Which shear strain between [1-100] and [0001] gives BiFeO3 (R3c) a mean nearest-neighbour distance of 2.0147 Å, within 0.0009 Å? Runs with r2SCAN in VASP 6.6.1 settle it. You can run the calculation at 0, +2.25, +4.5 and +6.75 %, but at no other setting.

The run at +6.75 % comes first and returns 1.9971 Å. With the starting setting at one end of the range giving too low a value, all remaining candidates lie on one side. Running +2.25 % gives 2.0094 Å. A straight line through the last two results points to roughly +0.3 %. We take 0 %, the nearest setting available, and get 2.0148 Å. That meets the target 2.0147 Å within the tolerance. Search complete after three runs.

For reference, the following table collects the runs described above in the order in which they were made.

```
strain (%),mean nearest-neighbour distance (Å)
6.75,1.9971
2.25,2.0094
0,2.0148
```